**Picking from crystals of space group P3m1 that contain carbon a crystal with the right net spin moment per atom**

Among 10 crystals of space group P3m1 that contain carbon, the aim was to find one whose net spin moment per atom is 0.073 μB, give or take 0.009 μB. Each candidate was calculated in turn with PBEsol, using GPAW.

Earlier calculations already give us the density of states near the Fermi level for every candidate, listed here:

```
candidate	DOS within 0.2 eV of the Fermi level (states/eV per atom)
VFeC	1.0
VSiC2	0.4
VSi3C4	0.3
VSnPbC	0.8
Ti2Sn2Pb3C3	0.8
TiVCN	0.8
Ti2MnCN2	0.5
Ti4MoAs4C	0.9
Ti4WCN4	0.6
Ti2Si3Sn2C3	0.6
```

For crystals of space group P3m1 that contain carbon, previous results suggest that where the density of states near the Fermi level is higher, the net spin moment per atom is mostly larger too. I let that guide the search.

For TiVCN, the first candidate, the net spin moment per atom came out as 0.157 μB.

With the result too high, I turned to Ti2Si3Sn2C3, which has a lower density of states near the Fermi level (0.6 states/eV per atom), and obtained 0.076 μB.

This crystal fits the target, so no further candidates needed checking.